The target is a band gap of 0.35 eV, with a tolerance of 0.08 eV. The candidates are 8 crystals of space group I-4. The band gap comes from PW91 calculations in GPAW, one crystal at a time. Structures were relaxed beforehand with PBEsol.

The mean atomic mass is available for all candidates before the search. The list follows.

```
candidate,mean atomic mass (u)
GaInAg2Te4,113.8
AlGa4Sb5,91.5
AlGa4As5,68.0
Ga2CdS4,54.3
SrCaHfIrO6,59.4
GaPO4,27.4
AlGa4P5,46.1
AlGa4N5,37.6
```

The choice is guided by earlier results for crystals of space group I-4. In these, a higher mean atomic mass mostly comes with a smaller band gap.

1. GaPO4 is calculated first. It gives 4.93 eV.
2. Too high. GaInAg2Te4 is chosen next for its higher mean atomic mass of 113.8 u. The result is 0.25 eV.
3. Too low. AlGa4Sb5 is chosen next for its lower mean atomic mass of 91.5 u. The result is 0.33 eV.

The search ends with this crystal, after three runs. Its result is within the tolerance.